**Which of the crystals that contain magnesium came closest to the wanted effective electron mass**

In this example we had 9 crystals that contain magnesium and wanted to find one with an effective electron mass of 0.12 mₑ, within 0.01 mₑ. We calculated the effective electron mass with r2SCAN in the unnamed plane-wave code, one candidate at a time. Before starting, we collected the band gap of every candidate from earlier calculations, as shown in the following table.

| candidate | structure | band gap (eV) |
|---|---|---|
| MgSe | zinc blende | 3.3 |
| Mg2CdHg3S6 | Cm | 1.0 |
| CaMgSi2P4 | I-4 | 1.6 |
| Mg4HfSnO8 | C2/m | 3.8 |
| MgZnGeSnO6 | R3 | 3.1 |
| Ca3MgC4N8 | R-3m | 4.0 |
| MgSnAsP | I2_12_12_1 | 1.4 |
| Mg2PbSe2S | P-3m1 | 1.4 |
| Mg2Zn2CdSe5 | I-4m2 | 2.0 |

We used a trend seen in earlier results for crystals that contain magnesium: those with a larger band gap mostly had a larger effective electron mass. This guided which candidate we picked.

The search started with Mg2Zn2CdSe5. The calculation gave 0.16 mₑ.

This was too high, so next we chose a crystal with a smaller band gap: CaMgSi2P4, whose band gap is 1.6 eV. It gave 0.40 mₑ.

Against the rule of thumb, CaMgSi2P4 took us further from the target. This showed that the band gap alone did not decide the result, and the search went on. Since the value was too high, the next candidate needed a smaller band gap. We took Mg2CdHg3S6 (1.0 eV), which gave 0.12 mₑ.

This crystal met the target of 0.12 mₑ within the tolerance, so we stopped.